# Adjusting biaxial strain in the (0001) plane to reach a target density for Al2PN (R3m)

To identify the biaxial strain in the (0001) plane giving a density of 2.700 g/cm³ (tolerance 0.010 g/cm³) for Al2PN (R3m), we performed PBEsol calculations in VASP at several settings. Runs are available at -2.4, -1.2, 0, +1.2 and +2.4 % and at no other settings.

We began at 0 %, which yields 2.749 g/cm³. Given that stretching a crystal usually lowers its density, and that the value found so far is too high, the search continues at +2.4 %. The result there is 2.652 g/cm³. The last two values, joined by a straight line, point to about +1.2 %. Since +1.2 % is the closest available setting, it was used next and gives 2.702 g/cm³. As this falls within the tolerance, the search stops, having taken three runs in total.